### Matching a target volume per atom within crystals that contain strontium

Aim: find which of 11 crystals that contain strontium has a volume per atom of 26.9 Å³, within 0.6 Å³. The volume per atom is calculated with PW91 in SIESTA 5.4.2, one candidate at a time. Known mean atomic mass of the candidates:

```
candidate                  mean atomic mass (u)
SrMoO3 (cubic perovskite)                 46.31
SrSi2Ge2 (P-3m1)                          57.81
SrCaTi2O6 (Fm-3m)                         31.94
SrCaZr2O6 (P4/mmm)                        40.61
Sr3AlN3 (P6_3/m)                          47.41
SrSnS2 (Pmm2)                             67.61
Sr2TiRuS6 (I4/m)                          51.65
Sr2NbRuO6 (P4/mmm)                        46.52
Sr4GeTe4Se (R3m)                         101.25
BaSrHfTiO6 (F-43m)                        54.73
SrHfTiSnO6 (Pmm2)                         52.87
```

Earlier data on crystals that contain strontium: mean atomic mass and volume per atom mostly rise together. So a higher mean atomic mass points to a larger volume per atom. This guides the selection.

Start with SrHfTiSnO6. The run gives 13.7 Å³. This is too low. The next choice is SrSnS2, whose mean atomic mass is higher, at 67.61 u. It gives 26.8 Å³. This is the crystal we were looking for. No further candidate is needed.